Our aim was to identify, among 14 crystals of space group C2/m, a crystal with a band gap of 6.277 eV to within 0.200 eV. Each candidate's band gap was calculated in turn with HSE06@PBE in GPAW. All calculations start from structures that had previously been relaxed with PBEsol. Below, each candidate appears with its mean atomic mass, which was available from the outset.

```
candidate	mean atomic mass (u)
Sr2PtSeO6	54.5
Sr2ZrHfN4	62.6
Bi4INO4	104.1
ZrHfSi2Ge4O16	36.3
NaLiCO3	15.0
Mg5ZnS6	31.6
HfSi3O8	32.6
Sr2BiSbO6	60.2
Sr3PbF8	51.8
TaAlO4	45.3
Ga4GeO8	36.9
TlBiTeSe	155.0
AlInSe3	75.7
Mg3Sb2	63.3
```

For crystals of space group C2/m, previous results indicate that the band gap tends to be smaller where the mean atomic mass is higher, and the choice of the next candidate followed this trend.

For Mg5ZnS6, the first candidate, the band gap turned out to be 2.916 eV. Since the value lay below the target, the next candidate was NaLiCO3, which has a lower mean atomic mass of 15.0 u, and its calculation returned 6.263 eV. With this result the sought crystal had been found, and no further candidates were examined.